Here is the question. At which biaxial strain in the (001) plane does the strain normal to the plane of TaCrP8 (C2) reach -0.394 %, within 0.070 %? We answer it with PBEsol calculations in SIESTA. Nothing between the listed points is computed. The available settings are -2, -1, +1 and +2 %.

The search begins at -2 %, which gives 0.791 %.

Right now we are too high. From physics, a crystal that is stretched in a plane usually gets thinner across it. So the next run should use -1 %. That run gives 0.377 %.

Use the last two points for a linear estimate. That gives about +0.9 %. The available setting nearest to it is +1 %, with -0.393 %.

That is close enough to the target. The search took three runs.